Finding the biaxial strain in the (0001) plane that gives VPtSe2S2 (P-3m1) a set mean nearest-neighbour distance

VASP calculations with PBE+D3(BJ) guide the search. The target is a mean nearest-neighbour distance of 2.4292 Å for VPtSe2S2 (P-3m1), within 0.0010 Å. We vary the biaxial strain in the (0001) plane. We restrict the search to the settings we can compute, which are -1.6, -0.8, 0, +0.8 and +1.6 %.

The search starts at 0 %, with a result of 2.4392 Å. Our current result is too high. Because stretching a crystal usually moves its atoms apart, we choose -0.8 % next. That run gives 2.4343 Å. We draw a straight line through the last two results. It hits the target near -1.63 %. We run at -1.6 %, the closest setting, and get 2.4294 Å. This lies within the tolerance of the target, so the search ends.

For reference, the table collects all runs in order.

```
strain (%)  mean nearest-neighbour distance (Å)
0                                        2.4392
-0.8                                     2.4343
-1.6                                     2.4294
```